Goal: find, among 14 crystals that contain magnesium, a crystal with a minimum direct gap of 5.064 eV, within 0.090 eV. We run HSE06 in the unnamed plane-wave code on one candidate at a time. Before any of this, the crystal structures were relaxed using PBE.

For guidance, this is the known mean atomic mass of each candidate:

```
candidate      structure  mean atomic mass (u)
Mg3Zn3N4            P2/m                  32.5
Mg4V2O9            P-3c1                  22.9
MgGe2TeO6          Fm-3m                  39.3
Mg3As2             Pn-3m                  44.6
MgCd2SnO4           P4mm                  54.0
MgZnSn2O6             R3                  42.3
Mg2ZnHgO4           Amm2                  47.3
Mg2Zn2Si4P3N5         P1                  28.4
Mg3HgO4             P2/m                  42.2
MgZn3O4             R-3m                  35.6
Mg4Bi2O9           P-3c1                  43.9
Mg3CdO4             P3m1                  31.2
MgO               P6_3mc                  20.2
MgSnO2              Imma                  43.8
```

In crystals that contain magnesium, the trend from earlier results is that the minimum direct gap is mostly smaller where the mean atomic mass is higher. We'll let that guide the choice.

We start with Mg2ZnHgO4, and its minimum direct gap comes out at 1.963 eV.

Too low. Next is MgO, whose mean atomic mass is lower at 20.2 u, and it gives 5.060 eV.

This one meets the target of 5.064 eV within the tolerance, which makes it the crystal we were after.